Tuning the Young's modulus of TaNb5N6 (P-62m) through the share of Nb replaced by V

I wanted to find the share of Nb replaced by V at which TaNb5N6 (P-62m) has a Young's modulus of 468.7 GPa (tolerance 2.0 GPa), so I ran UPET 0.3.1 with PET-OMAD-S at several settings. Runs are possible only at 0, 20, 60, 80 and 100 %.

Starting at 20 %, I got a value of 438.2 GPa. Since the value was too low and one run says nothing about the direction, I checked 80 % too and found 469.6 GPa. This is close enough to 468.7 GPa, and the search ended with that run.